# Search for the share of Si replaced by Ge that gives Si (diamond) the wanted lattice parameter a

At which share of Si replaced by Ge does the lattice parameter a of Si (diamond) reach 3.97 Å, within 0.01 Å? This was determined with r2SCAN calculations in the unnamed code. At 0, 25, 50, 75 and 100 %, and at no other setting, runs could be performed.

At 25 %, the initial value is 3.89 Å. With the result too low and no direction yet known, a second calculation at 0 % gives 3.85 Å.

A linear estimate from the last two points puts the target near 75 %, so the next run is at 75 %, the closest available setting. It yields 3.97 Å. Since this is within the tolerance, no further runs are needed, and the search is complete after three runs.